# Finding the pressure that gives KYS2 (R-3m) the mean nearest-neighbour distance we want

Here is how I looked for the pressure that brings the mean nearest-neighbour distance of KYS2 (R-3m) to 2.8075 Å, within 0.0040 Å. All runs used PBEsol in GPAW 26.7.0. The setup allows runs at 0, 2, 4 and 6 GPa, but not at any other setting.

I started at 0 GPa, which gave 2.8374 Å. With the current value too high, and given that pressure usually brings the atoms closer together, the sensible next step was 4 GPa. It produced 2.7808 Å. Drawing a straight line through the last two results puts the target near 2.1 GPa, so I went to the closest setting, 2 GPa, and got 2.8068 Å. That was close enough, so the search ended after three runs.